### The mean nearest-neighbour distance of crystals of four elements: finding a suitable crystal

The problem is to find which of 10 crystals of four elements has a mean nearest-neighbour distance of 2.036 Å, within 0.030 Å. The mean nearest-neighbour distance is calculated with PW91 in SIESTA, for one candidate at a time. The known values of the mean atomic mass for the candidates are given in the following table.

```
candidate            mean atomic mass (u)
ScAlBi2O6 (P4/mmm)                   58.6
HfTiW2Si8 (Amm2)                     68.2
Na4Au2SeC (Amm2)                     72.1
Sr2TiRuS6 (I4/m)                     51.7
AlGaInSb3 (Imm2)                     96.1
Ta2NbWSe8 (P2/m)                    105.9
AlAgPt3O8 (R3m)                      65.2
Mg2Zn2GeO5 (R3m)                     33.2
Al4Ga3As2P5 (R3m)                    44.4
Sr2TiNbSe6 (P4/mmm)                  79.0
```

For crystals of four elements, earlier results indicate that the mean nearest-neighbour distance is mostly larger where the mean atomic mass is higher. The choice of candidate is guided accordingly. The first candidate is Sr2TiNbSe6. Its mean nearest-neighbour distance comes out as 2.726 Å. Too high a value calls for a lower mean atomic mass. The next candidate is Mg2Zn2GeO5, at 33.2 u, and it yields 2.022 Å. The value is within the tolerance of the target, and this crystal is the one sought.